At what pressure does the lattice parameter a of GaCuO2 (P3m1) come to 3.2172 Å, within a tolerance of 0.0040 Å? This is settled by calculations at the PBE level in VASP. Calculations are, however, available only at 0, 2, 4 and 6 GPa, so the answer must be drawn from these settings alone.

We begin at 0 GPa, which gives 3.2460 Å. Because pressure usually shortens the lattice parameters, a value that is too high indicates which side of the range to explore. The next run, at 2 GPa, yields 3.2200 Å. This falls within the tolerance, and the search concludes after two runs.